Using UPET with PET-OMAD-S, we search for the share of Si replaced by Ge at which the mean nearest-neighbour distance of ZnSiS3 (single layer) comes to 2.2951 Å within 0.0020 Å. The calculations are limited to a fixed set of settings, namely 0, 33.3, 66.7 and 100 %.

We start at 100 %, which gives 2.3527 Å.
With the first run already at an end of the range and its value too high, there was just one direction left to go. Moving that way to 33.3 % gave 2.3003 Å.
The last step went the right way but not far enough, so we continue to 0 %. It gives 2.2946 Å.
This meets the tolerance, and the search ends here, having taken three runs in total.

The following table brings together each of the runs described above, kept in their original order.

```
share replaced (%),mean nearest-neighbour distance (Å)
100,2.3527
33.3,2.3003
0,2.2946
```